### Finding the pressure at which NbN (WC type) reaches a set lattice parameter a

This search looks for the pressure at which the lattice parameter a of NbN (WC type) equals 2.934 Å within 0.002 Å. Each run is a PBE calculation in CP2K 2026.2. Runs are possible at 0, 4, 8 and 12 GPa, and at no settings outside this list.

My first run is at 0 GPa and gives 2.971 Å.
The value so far is too high. Since pressure usually shortens the lattice parameters, I moved to 8 GPa, which gave 2.945 Å.
A straight line through the last two runs reaches the target at about 11.4 GPa. The nearest available setting is 12 GPa, which gives 2.933 Å.
The search is complete after three runs, as the result falls within the tolerance.

I collect all of the runs in the following table, in the order in which they were made.

```
pressure (GPa),a (Å)
0,2.971
8,2.945
12,2.933
```